The question is which of 10 crystals of space group P3m1 that contain germanium has a density of 4.0 g/cm³, within 0.2 g/cm³. I calculated the density for one candidate at a time, with PBEsol in VASP. Below is the mean atomic mass of each candidate, known before the search.

| candidate | mean atomic mass (u) |
|---|---|
| GeSnSeS | 76 |
| Si2Ge5Sn | 67 |
| GePb5C4 | 116 |
| Ti3SiGe4 | 58 |
| Ni5Pt3Si2Ge2 | 90 |
| Si6GePb2C7 | 46 |
| Co3SiGe | 56 |
| Ta4GeSnC4 | 96 |
| Si7Ge9 | 53 |
| SiGe2C3 | 35 |

Earlier results tell us something about crystals of space group P3m1 that contain germanium. When the mean atomic mass is higher, the density is mostly higher too. I relied on that. The search began with GeSnSeS. That gives 5.3 g/cm³. Too high, so I picked Si2Ge5Sn, whose mean atomic mass is lower at 67 u. Its result is 4.8 g/cm³. From the last two runs, a linear estimate gives a mean atomic mass of roughly 53 u. Si7Ge9 has 53 u, the nearest of those left. The result is 4.1 g/cm³. That matches the target of 4.0 g/cm³. The search ends with this crystal, after three runs.